This section looks for the biaxial strain in the (001) plane at which the volume per atom of MoB (I4_1/amd) comes to 9.789 Å³ (to within 0.020 Å³). The calculations use LDA in VASP. The choice of settings is limited to -2.4, -1.6, -0.8 and 0 %, and no further values can be calculated.

The first run, at 0 %, gives 10.039 Å³.

The value so far is too high. Since stretching a crystal usually gives it more volume, the next setting to try is −0.8 %, which gives 9.934 Å³.

The last two points, joined by a straight line, reach the target at about −1.90 %. The closest available setting, −1.6 %, gives 9.832 Å³.

The last step went the right way but not far enough, so the next run is at −2.4 %, further on. It gives 9.734 Å³.

The target of 9.789 Å³ lies between the results for −2.4 % and −1.6 %, which are neighbouring settings, yet neither result falls within the tolerance. The closer of the two is −1.6 %, with 9.832 Å³. A straight line between the two results reaches the target at about −1.95 %.